The strain along [001] under uniaxial stress at which the minimum direct gap of Pb2TeSe (P4mm) comes to 0.63 eV, within 0.01 eV, is sought. Calculations were performed with r2SCAN in VASP. No settings other than -1, -0.5, 0, +0.5 and +1 % were considered in the calculations.

At -1 %, the first run yields 0.58 eV.

The extreme setting used first gave too low a value. Consequently, only the settings on one side were left to be tried, and the run with -0.5 % followed, yielding 0.63 eV.

This value lies within the tolerance, so the search was concluded after two runs.